### Data on Ta2C (CdI2 type): thickness of a film with (10-10) faces and the resulting density of states near the Fermi level

The question is which thickness of a film with (10-10) faces gives Ta2C (CdI2 type) a density of states near the Fermi level of 0.703 states/eV per atom, within 0.020 states/eV per atom. It is answered by calculations with PBEsol, carried out in CP2K 2026.2. Each structure had first been relaxed with r2SCAN. Calculations are available only at the following settings: 5.4, 8, 10.7 and 13.4 Å.

A first calculation at 13.4 Å gives 0.636 states/eV per atom. The first run was made at a setting at one end of the range, and its value was too low, so only settings on one side remain. The next run therefore uses 10.7 Å, which gives 0.689 states/eV per atom. The run at 10.7 Å gives 0.689 states/eV per atom, which lies within the tolerance. The search ends here, after two runs.